### Search over thickness of a film with (100) faces for the electron affinity of Cs2SnCl6 (Fm-3m)

For Cs2SnCl6 (Fm-3m), the thickness of a film with (100) faces is sought at which the electron affinity equals 5.033 eV to within 0.020 eV. The runs are done with LDA in PySCF. Structures used here come from an earlier relaxation with PBE. The available settings are limited to 3.8, 7.6, 11.4 and 15.2 Å.

The first run, at 3.8 Å, gives 4.392 eV. The starting setting lay at the limit of the range, and its value was below the target. All remaining candidates lay on one side of it. 7.6 Å was tried next and gave 4.790 eV. The change was in the right direction but too small. Going further, to 11.4 Å, gives 4.990 eV. The last step went the right way but not far enough, so the next run is at 15.2 Å. It gives 5.043 eV. The target of 5.033 eV is met within the tolerance, and the search is complete.